We searched for the biaxial strain in the (001) plane that brought the volume per atom of CoSi2 (fluorite) to 12.87 Å³, within 0.01 Å³, using rev-vdW-DF2 calculations in CP2K. Runs were limited to -0.8, 0, +0.8 and +1.6 %, and the answer was sought among these settings only.

We started at +1.6 %, which gave 12.95 Å³.
Because stretching a crystal usually gives it more volume, a value that was too high pointed towards 0 %. The run at 0 % gave 12.78 Å³.
A straight line through the last two runs reached the target at about +0.85 %. The nearest available setting was +0.8 %, which gave 12.87 Å³.
The value fell within the tolerance around the target of 12.87 Å³, which ended the search.